### Matching a required formation energy within crystals that contain aluminium

Candidates are taken from 11 crystals that contain aluminium and calculated one by one with UPET 0.3.1 at the PET-MAD-S 1.6 level, until one has a formation energy within 0.03 eV/atom of −0.47 eV/atom. The table lists the mean nearest-neighbour distance of every candidate, taken from earlier calculations.

```
candidate     structure  mean nearest-neighbour distance (Å)
YSc2AlGa4N8       I-4m2                                 1.97
AlPt2Ir2As         P4mm                                 2.39
Al6GaSb2As5         R3m                                 2.49
Sc5Al2N7           R-3m                                 2.17
Y2ScAl2In3N8         Pm                                 2.24
AlGaBP3            Imm2                                 2.20
Al2In3P5           Imm2                                 2.43
Al2GaSb2N          P3m1                                 2.31
AlGa3PN3             Cm                                 1.99
Al7GaP8              Pm                                 2.37
Al2InP3              R3                                 2.40
```

Earlier results for crystals that contain aluminium show that those with a larger mean nearest-neighbour distance mostly have a higher formation energy. This guides the choice of candidates.

For Al7GaP8, the first candidate, the calculation gives −0.70 eV/atom. The value is too low. Al2In3P5, whose mean nearest-neighbour distance is larger at 2.43 Å, is calculated next and gives −0.51 eV/atom. This is too low, so a crystal with a larger mean nearest-neighbour distance is next: Al6GaSb2As5, with 2.49 Å. It gives −0.46 eV/atom. This is the crystal being searched for, and the search ends.